This section determines the biaxial strain in the (0001) plane at which AlIn3P4 (R3m) has a density of 4.33 g/cm³, to within 0.01 g/cm³, using PET-OMAD-S calculations in UPET. Only a fixed set of settings could be run, namely -2, -1, 0, +1 and +2 %.

The first run, at 0 %, gave 4.27 g/cm³. It is known that stretching a crystal usually lowers its density. Because the current value was too low, this pointed to -2 % as the next setting, and the run there gave 4.39 g/cm³. The last two runs, joined by a straight line, point to about -1.0 %. I therefore calculated at -1 % and obtained 4.33 g/cm³. This falls within the tolerance, and the search was complete.